A target transverse speed of sound among crystals that contain nickel

Calculations with PET-OMat-S in UPET 0.3.1 search 15 crystals that contain nickel for a transverse speed of sound of 2.354 km/s, within 0.070 km/s. One candidate is calculated at a time.

Earlier calculations give the volume per atom of each candidate. The table below lists them.

```
candidate    structure  volume per atom (Å³)
Ni3SiSn3            Cm                  16.8
Nb3Co2NiRu6       Pmm2                  14.0
Ti2CoNiGe2      Pmn2_1                  13.9
Al2Ni3Sb2           Cm                  16.1
MnFe3Co2Ni2       Fmmm                  11.6
NiPdSi4           R-3m                  14.8
NiPdBiSb          P3m1                  20.4
NiAgSn8           C222                  25.1
CrNi5             Cmmm                  10.9
Fe2CoNiB2         Fmm2                   8.8
ZrHfNiP         P2_1/m                  16.5
MnFe2Ni3          Pmma                  11.3
NiAgIr2         P4/mmm                  14.3
AlNi            P4/mmm                  12.0
Mn2NiPd         P4/mmm                  13.7
```

In crystals that contain nickel, the volume per atom and the transverse speed of sound mostly move in opposite directions, as earlier results show. Those with a larger volume per atom thus tend to have a lower transverse speed of sound. This guided the search.

The search starts with Ti2CoNiGe2. The result is 3.207 km/s.

This lies above the target. A larger volume per atom is needed. NiPdBiSb has 20.4 Å³ and gives 1.652 km/s.

From the last two results, a linear estimate gives a volume per atom of about 17.5 Å³. The next candidate is Ni3SiSn3, with 16.8 Å³. It gives 2.334 km/s.

The crystal meets the condition. The search took three runs.